The question taken up next concerns Li2O (antifluorite): which share of Li replaced by K gives it a band gap of 3.112 eV, to within 0.020 eV? It is settled by calculations with HSE06 in VASP. Calculations are available at 0, 12.5, 62.5, 87.5 and 100 % and at no other settings.

We begin at 12.5 %, where the calculation yields 5.652 eV. This is too high. Since a single run does not show in which direction to move, a second run is made at 62.5 %. It gives 3.479 eV. Since the value moved towards the target without getting there, 87.5 %, further in the same direction, is tried next and gives 3.159 eV. Moving the same way as before, but further, the next run at 100 % gives 3.111 eV. The target of 3.112 eV is thereby met within the tolerance, after four runs in all. Between the calculated points, interpolation gives about 99.7 % as the setting for exactly 3.112 eV.